## Searching among crystals that contain selenium for a wanted effective hole mass

The question here was which of the 9 crystals that contain selenium reaches an effective hole mass of 0.84 mₑ to within 0.05 mₑ. I used PBE in GPAW 26.7.0 and calculated the candidates one after the other. Earlier calculations give the minimum direct gap for every candidate. I list them below.

```
candidate          minimum direct gap (eV)
Zn3TeSe2 (Imm2)                      0.931
SrMgSe2 (R-3m)                       2.180
Na3PSe4 (P-42_1c)                    1.116
Cd6TeSe2S3 (P31m)                    0.521
In4Te2SeS (Pm)                       1.108
MgPb4Te2Se3 (Cm)                     0.897
Zn3Pb5SeS7 (P3m1)                    1.185
BaPSe3 (P2_1/c)                      2.149
CaIn2Se4 (I-42m)                     1.132
```

Among crystals that contain selenium, a larger minimum direct gap mostly goes with a larger effective hole mass, according to earlier results. This helped me decide which candidate to try.

1. The first candidate I calculated was Zn3Pb5SeS7, and its effective hole mass came out as 1.72 mₑ.
2. The value was too high. I therefore picked Cd6TeSe2S3, with a smaller minimum direct gap of 0.521 eV, and got 0.21 mₑ.
3. A linear estimate from the last two results pointed to a minimum direct gap of about 0.798 eV. I picked MgPb4Te2Se3, with 0.897 eV, as the closest remaining crystal and obtained 0.20 mₑ.
4. Against my expectation, MgPb4Te2Se3 moved the result away from the target. So other things besides the minimum direct gap must play a role, and I carried on. To bring the result up, I went to Na3PSe4, which has a larger minimum direct gap (1.116 eV). Its result was 0.81 mₑ.

This crystal is the one I was looking for, so the search ended there.